Calculations with PET-MAD-S 1.6 in UPET were made for one candidate after another, to find among 14 crystals that contain tantalum one with a mean nearest-neighbour distance of 2.53 Å within 0.03 Å.

The candidates and their known values of mean atomic mass were as follows.

| candidate | mean atomic mass (u) |
|---|---|
| TaTeS (F-43m) | 113.54 |
| Ta2Pb2O7 (Fd-3m) | 80.75 |
| Ta2C (CdI2 type) | 124.64 |
| Li3TaO4 (Pmn2_1) | 33.22 |
| TaW6 (I4/mmm) | 183.43 |
| Ta5VC6 (P-3m1) | 85.65 |
| Ta3WMo2 (P4/mmm) | 153.10 |
| TaPtSi2 (Pmn2_1) | 108.05 |
| TaNbW2 (Pm) | 160.38 |
| HfTaMo4 (Cmmm) | 123.87 |
| TaNb3O8 (C222) | 48.97 |
| Ti4TaC5 (I4/mmm) | 43.25 |
| TaCo2Ir (P4/mmm) | 122.76 |
| TaNb3As4P4 (Cm) | 73.60 |

Since earlier results for crystals that contain tantalum had mostly paired a higher mean atomic mass with a larger mean nearest-neighbour distance, this relation was used to pick the next candidate.

1. TaW6 was calculated first and gave 2.75 Å.
2. The value lay above the target. Ta3WMo2, with a lower mean atomic mass of 153.10 u, was calculated next and gave 2.78 Å.
3. The result for Ta3WMo2 moved away from the target, against the rule of thumb, so the mean atomic mass was not all that counted. The search went on. A result that high called for a lower mean atomic mass. The next candidate, TaTeS, with a mean atomic mass of 113.54 u, gave 2.58 Å.
4. Following a straight line through the two latest results, the target lay at a mean atomic mass of about 103.65 u. TaPtSi2, at 108.05 u, was the nearest of those left and gave 2.55 Å.

This was the crystal that had been looked for, and the search ended.